At which biaxial strain in the (0001) plane does the band gap of Rh2O3 (R-3c) come to 0.71 eV, within 0.01 eV? To answer this, r2SCAN+D3(BJ) calculations are run in the unnamed plane-wave code at several settings. Runs are available only at the following settings: 0, +1, +2 and +3 %.

A first run is made at 0 %. It gives 0.99 eV. With the first run at the edge of the available settings already too high, the search can only continue in one direction. It proceeds to +1 %, where the result is 0.89 eV. From the last two runs, a linear estimate puts the target at about +2.8 %. The run is made at +3 %, the nearest available setting, and gives 0.71 eV. With this result inside the tolerance, the workflow stops, having used three runs in total.